This search varies the biaxial strain in the (001) plane for Ga2BP3 (Imm2). The target strain normal to the plane is -1.058 %, within 0.200 %. Each run is a calculation with PBEsol in the unnamed code. Runs are possible only at -3, -1.5, +1.5 and +3 %.

Run 1 is at -1.5 %. It gives 1.102 %. The value so far is too high. Since a crystal that is stretched in a plane usually gets thinner across it, the next setting is +3 %. It gives -2.249 %. Drawing a straight line through the last two results points to about +1.4 %. The next run is at +1.5 %, the nearest possible. It gives -1.116 %. This is close enough. The search stops.